I want to find the biaxial strain in the (001) plane at which Mg3BN3 (P4/mmm) has an extinction coefficient at 193 nm of 0.67, to within 0.01. The runs use r2SCAN in VASP. Runs are possible only at the following settings: -2, -1, 0, +1 and +2 %.

I start at 0 %, which gives 0.76. The value is too high, but one point does not show the direction. I try -1 % next, which gives 0.72. The straight line through the two latest points crosses the target at roughly -2.2 %. At -2 %, the nearest setting, the value is 0.67. That is close enough to the target of 0.67, and the search stops after three runs.